Adjusting the strain along [100] under uniaxial stress to obtain a chosen density for Mn2Zn4FePt (Pmmm)

This study searches for the strain along [100] under uniaxial stress that brings the density of Mn2Zn4FePt (Pmmm) to 9.854 g/cm³, to within 0.004 g/cm³, using PBEsol calculations in VASP. Only the settings -1, 0, +1 and +2 % were available for the runs.

At 0 %, the first calculation gives a value of 9.879 g/cm³. At this point the result is too high. It is known that stretching a crystal usually lowers its density. This points the search toward +1 %, where the value is 9.853 g/cm³. This is within the tolerance of the target, so the search ends here.